### A target effective hole mass sought across crystals of three elements

This record addresses the following question: which of 9 crystals of three elements has an effective hole mass of 1.7 mₑ, within 0.1 mₑ? The effective hole mass is calculated for one candidate at a time with LAK in VASP. The geometries used here were obtained from an earlier relaxation with r2SCAN.

Each candidate's minimum direct gap has already been calculated. The values are given in the table below.

| candidate | structure | minimum direct gap (eV) |
|---|---|---|
| HfTi3O8 | Pmmm | 2.318 |
| Zn3CdO4 | Cm | 0.966 |
| In3As2P | Imm2 | 0.851 |
| Si4Ge5Sn | Cm | 1.050 |
| ZrHf3O8 | P2/m | 4.377 |
| Mg4HgTe5 | I-4 | 2.333 |
| YScN2 | P4/nmm | 0.658 |
| Sc2AlN3 | C2/m | 1.192 |
| ZrSi4C5 | R3m | 1.101 |

For crystals of three elements, earlier results indicate that minimum direct gap and effective hole mass mostly rise together. Candidates with a larger minimum direct gap are therefore expected to have a larger effective hole mass. The first candidate is Si4Ge5Sn, with an effective hole mass of 0.2 mₑ. Too low, so the search moves to a larger minimum direct gap. Mg4HgTe5, with 2.333 eV, gives 0.4 mₑ. Since the result is below target, ZrHf3O8 is chosen for its larger minimum direct gap of 4.377 eV. It gives 2.0 mₑ. After three runs, the search is complete and has not found the wanted crystal. The interval from 2.333 eV to 4.377 eV is where its minimum direct gap is expected to lie, judging by the results so far and the search rule, yet no remaining candidate falls inside it. The value closest to the aim of 1.7 mₑ was 2.0 mₑ, obtained for ZrHf3O8.